## Matching a wanted shear modulus across crystals of space group P2_1/m that contain germanium

The task is to find, among 10 crystals of space group P2_1/m that contain germanium, a crystal whose shear modulus is 35.41 GPa within 0.60 GPa. Each candidate is calculated in turn with SevenNet-0, using SevenNet 0.13.0. Before the search, the formation energy of each candidate is known from previous calculations, as listed below.

<table>
<tr><th>candidate</th><th>formation energy (eV/atom)</th></tr>
<tr><td>Ni4Si3Ge</td><td>-0.455</td></tr>
<tr><td>Pt2SiGe</td><td>-0.595</td></tr>
<tr><td>Pd2SiGe</td><td>-0.506</td></tr>
<tr><td>NiPd2IrGe2</td><td>-0.431</td></tr>
<tr><td>NiPdSiGe</td><td>-0.461</td></tr>
<tr><td>PdPtSiGe</td><td>-0.571</td></tr>
<tr><td>NiRuSiGe</td><td>-0.449</td></tr>
<tr><td>CoNiSiGe</td><td>-0.402</td></tr>
<tr><td>Ni2SiGe</td><td>-0.399</td></tr>
<tr><td>Pd4Si3Ge</td><td>-0.531</td></tr>
</table>

Guide for the search: in earlier results for crystals of space group P2_1/m that contain germanium, a higher formation energy mostly came with a higher shear modulus.

For the first candidate, NiRuSiGe, the result is 46.08 GPa.

This is too high, so the next candidate has a lower formation energy: Pd4Si3Ge, at -0.531 eV/atom. It gives 26.31 GPa.

A straight line through the last two results puts the target at a formation energy of about -0.493 eV/atom. Of the remaining candidates, Pd2SiGe comes nearest, at -0.506 eV/atom, and gives 20.96 GPa.

The result for Pd2SiGe moved away from the target, against the rule of thumb. So the formation energy is not all that counts, and the search goes on. We are below the target and move to a higher formation energy: Ni4Si3Ge, at -0.455 eV/atom, yields 35.79 GPa.

This is the crystal sought. It was found after four runs.